This search determines the biaxial strain in the (0001) plane that brings the density of LaAlO3 (R-3c) to 6.48 g/cm³, within 0.01 g/cm³. Calculations use PBE+D3(BJ) and are performed in CP2K. Runs are available only at the following settings: -0.5, 0, +0.5 and +1 %.

Run 1, at +0.5 %: 6.43 g/cm³. The current result is too low. It is known that stretching a crystal usually lowers its density. Accordingly, 0 % is chosen next. Result: 6.48 g/cm³. The search is terminated: the tolerance is satisfied after two runs.